The question is which biaxial strain in the (0001) plane gives Hf2NbO6 (P-3m1) a density of states near the Fermi level of 0.61 states/eV per atom, with a tolerance of 0.01 states/eV per atom. r2SCAN calculations in GPAW settle it. Runs are restricted to -3, -1.5, 0 and +1.5 %, and the search is confined to these settings.

The search begins at -3 %, with a result of 0.53 states/eV per atom. The first run used the setting at one end of the range, and its result was too low. Only settings on one side remain, so the next run used 0 %, which gave 0.68 states/eV per atom.

Drawing a straight line through the last two results puts the target near -1.4 %. The run at -1.5 %, the nearest setting, gives 0.61 states/eV per atom. That result is within the tolerance, and the search stops after three runs.